Goal: find, among 11 crystals that contain aluminium, a crystal whose band gap is within 0.100 eV of 0.687 eV. The band gap of each candidate is calculated separately with LDA in CP2K 2026.2.

The candidates and their formation energies, as obtained in earlier calculations, are as follows.

| candidate | formation energy (eV/atom) |
|---|---|
| Al3Bi2As (P3m1) | -0.106 |
| ScAlBN3 (P3m1) | -1.310 |
| AlGaIn2AsP3 (Cm) | -0.337 |
| AlIn3As2P2 (Cmm2) | -0.289 |
| AlGaB2N4 (P-42m) | -1.135 |
| YAlSi (Cmcm) | -0.703 |
| Al4AsP3 (P3m1) | -0.592 |
| Al2NCl (Pmn2_1) | -1.074 |
| AlGa3In2P6 (Cm) | -0.145 |
| Al5Sb2As2P (Cm) | -0.373 |
| Y6AlGaCd2S14 (P3) | -1.753 |

Among crystals that contain aluminium, a higher formation energy has mostly gone with a smaller band gap in earlier results, and the search uses this as a guide. We start with AlGaIn2AsP3: 0.920 eV. Above target, so the search moves to AlGa3In2P6, with a higher formation energy (-0.145 eV/atom), and obtains 0.000 eV. A linear estimate from the last two results points to a formation energy near -0.288 eV/atom. The closest remaining candidate is AlIn3As2P2, at -0.289 eV/atom, with 0.624 eV. This crystal meets the target of 0.687 eV, and the search stops here.